Task for TaN (WC type): tune the strain along [0001] under uniaxial stress until the volume per atom hits 10.740 Å³, within 0.020 Å³. All runs use PBEsol in the unnamed code. The only settings we can calculate are 0, +1.5, +3 and +4.5 %.

At 0 % the calculation returns 10.628 Å³. So far the value is too low, and stretching a crystal usually gives it more volume. This points to +3 % as the next setting. It gives 10.837 Å³.

A straight line through the last two runs reaches the target at about +1.6 %. The nearest available setting is +1.5 %, and it gives 10.732 Å³. This is within the tolerance, so the search stops here.